## Adjusting strain along [0001] under uniaxial stress to reach a set volume per atom in Y2Te2O (P-6m2)

At which strain along [0001] under uniaxial stress would the volume per atom of Y2Te2O (P-6m2) come to 26.767 Å³, within 0.040 Å³? This was determined by AM05 calculations in VASP 6.6.1. Calculations could be carried out only at -2, -1, 0, +1 and +2 %.

At +1 %, the first run gave 27.144 Å³. The run left the value too high. As stretching a crystal usually gives it more volume, the setting was moved to -1 %, and the result was 26.742 Å³. This was within the tolerance of the target, and the search ended after two runs.